**Adjusting strain along [100] under uniaxial stress to reach a set maximum zone-centre phonon frequency without LO shift for LaScO3 (Pnma)**

The strain along [100] under uniaxial stress is sought at which LaScO3 (Pnma) has a maximum zone-centre phonon frequency without LO shift of 649 cm⁻¹ (tolerance 1 cm⁻¹). Runs are done with r2SCAN in the unnamed plane-wave code. Only 0, +1.5, +3 and +4.5 % are available as settings for the runs.

Starting at 0 %, the result is 669 cm⁻¹.

Setting +3 % was chosen next. The first run, at the end of the available range, had given a value above the target, which leaves only settings on one side. The run with +3 % gives 654 cm⁻¹.

Fitting a straight line to the last two results puts the target near +4.0 %. A run at +4.5 %, the nearest available setting, yields 648 cm⁻¹.

This is within tolerance of the target, and the search ends.